Question: what biaxial strain in the (010) plane gives WMo2Si6 (C222) a volume per atom of 13.847 Å³, within 0.040 Å³? Runs at several settings with r2SCAN in VASP 6.6.1 answer it. Possible runs are restricted to the settings 0, +1, +2 and +3 %.

Run 1 is at 0 %. It gives 13.330 Å³. So far the result is too low. From physics we know that stretching a crystal usually gives it more volume. Following that, the next run is at +1 %, which gives 13.533 Å³. A linear estimate through the two latest runs points to about +2.5 %. Taking the nearest setting, +3 %, we obtain 13.965 Å³. A straight line through the last two runs reaches the target at about +2.5 %. The nearest available setting is +2 %, which gives 13.746 Å³. The best that the available settings offer is +2 %, with 13.746 Å³, and that is still outside the tolerance. The target 13.847 Å³ lies between the results for the neighbouring settings +2 % and +3 %. A straight line through those two results crosses the target at about +2.5 %.